To identify the biaxial strain in the (110) plane giving a density of 9.259 g/cm³ (tolerance 0.010 g/cm³) for FeCo2Pd (P4mm), we performed PBE calculations in VASP at several settings. Runs are available at 0, +1.2, +2.4 and +3.6 % and at no other settings.

At 0 %, the calculated value is 9.407 g/cm³. The value obtained so far is too high. Since stretching a crystal usually lowers its density, the next run was made at +2.4 %, which gives 9.254 g/cm³. As this falls within the tolerance, the search stops, having taken two runs in total. An interpolation of the results places the exact target of 9.259 g/cm³ at about +2.32 %.